# Search over share of In replaced by Y for a wanted Young's modulus of AlGa3In4N8 (Pm)

The Young's modulus of AlGa3In4N8 (Pm) is to reach 91.39 GPa within 4.00 GPa. The share of In replaced by Y needed is found by calculations with PET-MAD-S 1.6+D3(BJ) in UPET. Only the settings 25, 50, 75 and 100 % are available for runs.

First run at 75 % gives 125.94 GPa. The result is too high, but a single run does not give the direction. At 25 %: 172.33 GPa.

Wrong direction. Next 100 %, on the other side: 90.83 GPa. That matches 91.39 GPa within tolerance, and the search stops here, after three runs. Exactly 91.39 GPa lies at about 99.6 %, interpolated between runs.